Goal: the pressure where HfCo2Si2 (I4/mmm)'s bulk modulus comes to 216 GPa, within 1 GPa. Calculations are done with PBEsol in VASP. We can run the calculation at 0, 2, 4 and 6 GPa only.

First run: 6 GPa. Result: 233 GPa. The first value was too high, and it came from an end setting. Only one direction is open. The next run uses 4 GPa and gives 224 GPa. Draw a straight line through the last two results. It meets the target near 2.2 GPa. So the next run is at 2 GPa, which gives 216 GPa. This is within the tolerance of the target value. We stop here after three runs.